Finding the pressure at which ZnHgTeS (P3m1) reaches a target lattice parameter c

We determine at what pressure the lattice parameter c of ZnHgTeS (P3m1) comes to 7.062 Å within a tolerance of 0.006 Å. The calculations are carried out with PBEsol in VASP. The setup permits computations at 0, 1.5, 3, 4.5 and 6 GPa, and no further settings are included in the series.

The search opens with a run at 6 GPa, which gives 6.942 Å. As the current result is too low and pressure usually shortens the lattice parameters, the search continues on the side this indicates, with 4.5 GPa. That run gives 6.965 Å. Moving on in the same direction, as the last step did not go far enough, we calculate at 3 GPa and obtain 6.992 Å. From a straight line through the last two points, the target should lie at about -0.9 GPa. The closest setting that can be used is 0 GPa, which yields 7.059 Å. The result therefore agrees with the target of 7.062 Å within the tolerance, and no further runs are needed.

The following table gives every run of the procedure in the sequence in which it was performed.

| pressure (GPa) | c (Å) |
|---|---|
| 6 | 6.942 |
| 4.5 | 6.965 |
| 3 | 6.992 |
| 0 | 7.059 |